We search for the thickness of a film with (10-10) faces at which the ionisation energy of AlAs (wurtzite) reaches 5.293 eV within 0.010 eV, using PBE+D3(BJ)+SOC calculations in GPAW. All calculations use structures that we first relax with r2SCAN. The available settings are limited to 3.5, 7, 10.5 and 14 Å.

Our starting point is 3.5 Å, with a result of 5.657 eV. The result at the extreme setting exceeds the target, which leaves settings on a single side. Of these, 10.5 Å is the next to run, and it returns 5.287 eV. This value is within the tolerance, which ends the search.